Our task is to find the biaxial strain in the (100) plane at which Sn2TeSe (P4/mmm) has a density of 6.270 g/cm³, within 0.009 g/cm³. We shall do this by running PBEsol calculations in VASP. Each calculation has to use one of the settings listed here: 0, +0.75, +1.5 and +2.25 %.

A first run at 0 % returns 6.395 g/cm³.

So far the value is too high. Since stretching a crystal usually lowers its density, the next setting to try is +1.5 %, which gives 6.271 g/cm³.

That is close enough to the target of 6.270 g/cm³, and we can stop.